For SnC (P6_3mc), the strain along [1-100] under uniaxial stress is adjusted until the mean nearest-neighbour distance comes to 2.210 Å, within 0.001 Å. The mean nearest-neighbour distance is calculated with PBE in SIESTA. Runs are available only at -2.4, -1.6, -0.8 and 0 %.

The first setting is −2.4 %. It gives 2.196 Å. The last result was too low. The next setting was chosen on the side indicated by a known effect. That effect is that stretching a crystal usually moves its atoms apart. With −1.6 %, the value is 2.203 Å. A straight line through the last two results meets the target near −0.80 %. The run at −0.8 % gives 2.210 Å. The search finished after three runs. The last result is within the tolerance.